The goal is a band gap of 1.35 eV, within 0.05 eV, found among 11 crystals that contain indium. The band gap of each candidate is calculated in turn with LDA in Quantum ESPRESSO 7.5. Before the calculations, each structure was relaxed with PBE. The candidates and their known mean atomic mass are as follows.

```
candidate     structure  mean atomic mass (u)
In2O3              C2/m                    56
In4AsP3           P-43m                    78
Sc3InN4            C2/m                    38
Al3In2BN6          P3m1                    34
Sc2AlInN4          P2/m                    36
Al3InO6              Cm                    29
In2TeC              R3m                    92
In2Pt      antifluorite                   142
CuInS2            I-42d                    61
AlInSbAs           P3m1                    85
AlInP2              R3m                    51
```

In earlier results for crystals that contain indium, the band gap was mostly smaller where the mean atomic mass was higher. This helps decide which candidate to try.

We start with AlInP2 and get 1.21 eV. The result is too low. We move to Sc3InN4, whose mean atomic mass is lower at 38 u, and get 0.92 eV. This time the mean atomic mass misled, and the result for Sc3InN4 moved away from the target. The search goes on. Since the result is too low, we turn to Al3InO6, which has a lower mean atomic mass (29 u). It gives 2.96 eV. By a linear estimate, the target needs a mean atomic mass of about 36 u. Among the remaining crystals, Sc2AlInN4 is closest at 36 u. Its result is 1.34 eV. This crystal meets the target, and we stop.